We seek the biaxial strain in the (0001) plane for which the calculated density of MgTe (wurtzite) equals 3.731 g/cm³ within 0.006 g/cm³. All runs use PBE in VASP. Only the settings -1.5, -0.75, 0, +0.75 and +1.5 % can be computed.

The first run, at 0 %, gives 3.660 g/cm³.

The current value is too low, and stretching a crystal usually lowers its density. Accordingly, -1.5 % is chosen next. It gives 3.727 g/cm³.

The target is reached within the tolerance after two runs, and the search ends here.